Calculations with SevenNet-0+D3(BJ) in SevenNet were run one candidate at a time to find which of 11 crystals that contain arsenic gives a mean nearest-neighbour distance of 1.697 Å within 0.030 Å. The mean atomic mass of each candidate was already known and is listed below.

| candidate | mean atomic mass (u) |
|---|---|
| GaSbAs2 (R3m) | 85.33 |
| Ga3AsP2O12 (C2) | 29.89 |
| Mg2As2O7 (C2/m) | 28.22 |
| GaIn4Sb3As2 (Cm) | 104.41 |
| Al6Sb3AsP2 (P31m) | 55.34 |
| ZnAl2SiAs4 (I-42m) | 55.89 |
| AlGaIn2As4 (R3m) | 78.25 |
| Sc2AsPO8 (I-4m2) | 26.98 |
| Ga2AsP (R3m) | 61.34 |
| Ga3InAs4 (Cc) | 77.96 |
| Sb3As5O12 (P1) | 46.59 |

The candidates were ordered using a trend found in earlier results for crystals that contain arsenic: those with a higher mean atomic mass mostly had a larger mean nearest-neighbour distance.

The initial candidate, Mg2As2O7, yielded a mean nearest-neighbour distance of 1.770 Å.

Since the value exceeded the target, Sc2AsPO8 was chosen for its lower mean atomic mass of 26.98 u. The result was 1.716 Å.

The requirement was met, and no further crystals were examined.